### Determination of the biaxial strain in the (001) plane that yields a target volume per atom in GaP (zinc blende)

The target is a volume per atom of 20.27 Å³ for GaP (zinc blende), within 0.02 Å³. The corresponding biaxial strain in the (001) plane is located by a sequence of PET-OMAD-S calculations in UPET. The available runs are restricted to -0.8, 0, +0.8 and +1.6 %, and no intermediate settings can be computed.

A first calculation at 0 % gives 20.10 Å³.

The current value is too low. It is known that stretching a crystal usually gives it more volume. The search therefore moves to +1.6 %, which yields 20.42 Å³.

Linear estimation from the last two results places the target near +0.85 %. The closest setting available is +0.8 %, where the value is 20.26 Å³.

Since this is within the tolerance, the search terminates here, having required three runs.